Finding the share of Cd replaced by Zn that gives Cd4Te2SeS (Pmm2) the wanted longitudinal speed of sound

We seek the share of Cd replaced by Zn at which Cd4Te2SeS (Pmm2) attains a longitudinal speed of sound of 3.80 km/s to within 0.04 km/s, determining it through MACE-MPA-0 calculations in MACE. Only the settings 0, 25, 50, 75 and 100 % are accessible to the calculations, which restricts the comparison to these points.

A calculation at 25 % provides the starting value of 3.49 km/s. Being too low, the value calls for a second run to find the direction, and at 0 % this yields 3.28 km/s. Since the last step led away from the target, the calculation is placed on the other side at 75 % and returns 3.82 km/s. The result is therefore close enough to the target, and the search concluded after three runs. An interpolation between the runs places the exact value of 3.80 km/s at about 72.0 %.